Finding the pressure that gives Ga2AsP (P3m1) the wanted lattice parameter c

The goal is to find the pressure at which the lattice parameter c for Ga2AsP (P3m1) comes to 6.5093 Å, within 0.0080 Å. I ran PBE calculations in GPAW at several settings. The calculations can only be done at 0, 1.5, 3 and 4.5 GPa. Any answer has to come from that set.

First run: 1.5 GPa, giving 6.5266 Å. As the value is too high and pressure usually shortens the lattice parameters, the search shifts to 4.5 GPa. That run gave 6.4521 Å. Between 1.5 GPa and 4.5 GPa the value crosses the target, so 3 GPa is next. It comes out at 6.4877 Å. That's where the search stops, with no setting inside the tolerance. The target, 6.5093 Å, lies between what 1.5 GPa and 3 GPa give, and those two are neighbours. 1.5 GPa is the closer of the pair at 6.5266 Å, and linear interpolation puts the crossing near 2.2 GPa.